Here we search 13 crystals that contain hafnium for a formation energy of −3.3271 eV/atom within 0.1000 eV/atom. We run SevenNet-l3i5 calculations in SevenNet, one candidate after the other.

Before starting, it helps to look at what is already known. The mean nearest-neighbour distance of each candidate has been calculated before and is given below.

| candidate | structure | mean nearest-neighbour distance (Å) |
|---|---|---|
| SrHfI2 | P-3m1 | 3.14 |
| BaHf2PbO6 | Pmm2 | 2.20 |
| HfTiTaNbO8 | Cmm2 | 2.03 |
| HfV2C3 | P-3m1 | 2.14 |
| Hf2MnAs2 | Cm | 2.55 |
| Hf2SN2 | Immm | 2.23 |
| Hf2SiSnO8 | P-1 | 1.92 |
| ZrHf2TiO8 | C222 | 2.02 |
| ZrHfZn2O6 | Fm-3m | 2.21 |
| Zr2HfGeO8 | P-4m2 | 2.02 |
| BaSrZrHfO6 | F-43m | 2.26 |
| Hf2Ag | Cmmm | 3.06 |
| HfMo2N3 | P-6m2 | 2.20 |

Earlier results for crystals that contain hafnium show that those with a larger mean nearest-neighbour distance mostly have a higher formation energy. We use this to guide the choice. We begin with Hf2Ag, which gives 0.0729 eV/atom. To bring the result down, we pick a crystal with a smaller mean nearest-neighbour distance, namely ZrHf2TiO8 at 2.02 Å. The calculation gives −3.3590 eV/atom. This crystal meets the target of −3.3271 eV/atom within the tolerance, so it is the one we were looking for. The search took two runs.